A series of PBE+D3(BJ) calculations in SIESTA was undertaken to establish the share of K replaced by Na at which the lattice parameter a of K2BaSnO4 (C2/m) lies within 0.0060 Å of 3.4628 Å. Runs are possible at 0, 25, 50, 75 and 100 % and at no other settings.

The initial run was made at 25 % and produced 3.4872 Å. This value is too high, and a single run does not show in which direction to proceed. A second run was therefore made at 0 %, giving 3.5033 Å. The last step went in the wrong direction, so the next run was made on the other side, at 75 %. It gave 3.4333 Å. On a straight-line estimate through the last two results, the target lies at about 43 %. The next run was therefore made at 50 %, the nearest possible setting, and gave 3.4642 Å. This lies within the tolerance of the target, and the search is concluded after four runs.